Our task is to find, among 14 crystals of three elements, a crystal with a bulk modulus of 280 GPa, within 7 GPa. Each candidate is calculated in turn with PET-OMat-S, using UPET 0.3.1. From earlier calculations we already know the mean nearest-neighbour distance of each candidate, as listed in the following table.

```
candidate           mean nearest-neighbour distance (Å)
Ni2Ir4Ge3 (Amm2)                                 2.5088
In3CoNi2 (Cmmm)                                  2.6113
Ta4NbC4 (I4/m)                                   2.1445
MnAl2Si (P6_3/mmc)                               2.4638
Zr2Hf2N3 (R3m)                                   2.2639
LiAgSe (P2_1)                                    2.6706
InCu6Bi (Pmm2)                                   2.6041
AgAu5Pt6 (I4mm)                                  2.8168
AlCo2Mo (Cmmm)                                   2.5557
BaCu2S2 (I4/mmm)                                 2.5792
GaCu6Pt (P4/mmm)                                 2.5961
LaGdPt4 (F-43m)                                  2.9099
Na6BiP (P-3m1)                                   3.0055
Mg3SeS2 (I-4m2)                                  2.4944
```

Since earlier results for crystals of three elements mostly pair a larger mean nearest-neighbour distance with a lower bulk modulus, we can use the mean nearest-neighbour distance to steer the search among these candidates.

We start with Mg3SeS2, whose bulk modulus comes out as 50 GPa. To raise the result, a candidate with a smaller mean nearest-neighbour distance is selected: Ta4NbC4 (2.1445 Å), giving 277 GPa. Since this is within the tolerance of the target, this crystal is the one we were looking for.